### Search over pressure for the target minimum direct gap of Ga3AlAs4 (P3m1)

At which pressure does the minimum direct gap of Ga3AlAs4 (P3m1) come to 0.34 eV, within 0.02 eV? Calculations with PBE in CP2K 2026.2 answer this. The set of permitted settings is 0, 1, 2, 3 and 4 GPa. Runs outside this set are not possible.

At 1 GPa, the first result is 0.42 eV. With the value too high and no direction yet known, the next setting is 0 GPa. Result: 0.33 eV. This is within tolerance of the target, and the search ends. By interpolation between the runs, exactly 0.34 eV corresponds to about 0.11 GPa.